**A screen of films with (110) faces that contain antimony by surface energy**

The question here is which of 11 films with (110) faces that contain antimony reaches a surface energy of 0.65 J/m², within 0.07 J/m². Candidates are calculated one after the other with r2SCAN, using VASP 6.6.1.

Listed below is the mean nearest-neighbour distance for each candidate, known from calculations carried out earlier.

| candidate | crystal structure | film | mean nearest-neighbour distance (Å) |
|---|---|---|---|
| MgCuSb(110) | half-Heusler | 4.4 Å | 2.55 |
| ZrCoSb(110) | half-Heusler | 8.6 Å | 2.51 |
| TiCoSb(110) | half-Heusler | 6.2 Å | 2.44 |
| NbFeSb(110) | half-Heusler | 6.2 Å | 2.47 |
| TaFeSb(110) | half-Heusler | 8.3 Å | 2.46 |
| RhSb3(110) | Im-3 | 9.8 Å | 2.58 |
| InSb(110) | zinc blende | 11.5 Å | 2.83 |
| AlSb(110) | zinc blende | 13.2 Å | 2.66 |
| SbO2(110) | C2/c | 7.9 Å | 1.96 |
| Na3Sb(110) | Fm-3m | 8.0 Å | 3.08 |
| ScNiSb(110) | half-Heusler | 8.5 Å | 2.53 |

Within films with (110) faces that contain antimony, previous results show an opposite trend between the two properties: as the mean nearest-neighbour distance increases, the surface energy mostly decreases. The next candidate is chosen with this in mind. The first candidate is Na3Sb(110), and its surface energy comes out as 0.47 J/m². Too low, so the next choice is InSb(110), whose mean nearest-neighbour distance is smaller (2.83 Å). The result is 0.45 J/m². Contrary to the rule of thumb, InSb(110) moved the result away from the target. The mean nearest-neighbour distance alone does not decide the outcome, and the search goes on. To bring the result up, the search picks a crystal with a smaller mean nearest-neighbour distance: AlSb(110) (2.66 Å). It gives 0.65 J/m². It matches the target of 0.65 J/m², so the search ends here.